The mean nearest-neighbour distance of Si4GeSn (Imm2) is to be brought to 2.4206 Å, within 0.0010 Å, by adjusting the biaxial strain in the (001) plane. All runs use PBEsol in VASP. Only the settings -2.25, -1.5, -0.75 and 0 % are accessible to the calculations.

At -0.75 %, the initial calculation yields 2.4128 Å.

At this stage the result is too low. It is known that stretching a crystal usually moves its atoms apart. The search therefore moves to 0 %, where the value is 2.4205 Å.

The target is thereby reached within the tolerance, which ends the search after a total of two runs.